## Looking for the right density among crystals that contain zirconium

We're looking among 13 crystals that contain zirconium for one with a density of 5.22 g/cm³, to within 0.30 g/cm³. We work through them one by one, using optB86b-vdW in VASP. We already have the mean atomic mass for every candidate, listed below.

```
candidate          mean atomic mass (u)
Zr3TiS8 (R-3m)                     48.2
ZrC (rock salt)                    51.6
ZrHfRe2Si2 (Amm2)                 116.4
ZrSiO4 (R-3m)                      30.6
LaZrN2 (R-3m)                      64.5
ZrTiO4 (P-4m2)                     33.8
ZrHfV4H8 (I-4)                     34.4
ZrTiGe2 (P2/m)                     71.1
ZrTiW2N2 (Amm2)                    89.1
ZrTi (P-3m1)                       69.5
ZrTiC2 (P2/m)                      40.8
ZrSiO4 (F-43m)                     30.6
ZrTi2TaSi4 (Pmmm)                  60.0
```

For crystals that contain zirconium, a higher mean atomic mass has mostly gone with a higher density in earlier results, so that's a useful guide here.

We begin with ZrTiC2 and get a density of 5.66 g/cm³.

Too high. Next is ZrHfV4H8, whose mean atomic mass is lower at 34.4 u, and it gives 7.00 g/cm³.

So ZrHfV4H8 took us further from the target, even though mean atomic mass said otherwise. Mean atomic mass is only a rough guide, and the search continues. Since the result is above the target, we pick ZrSiO4 (R-3m) with its lower mean atomic mass of 30.6 u. That gives 5.33 g/cm³.

This one meets the target of 5.22 g/cm³ within the tolerance, which makes it the crystal we were after.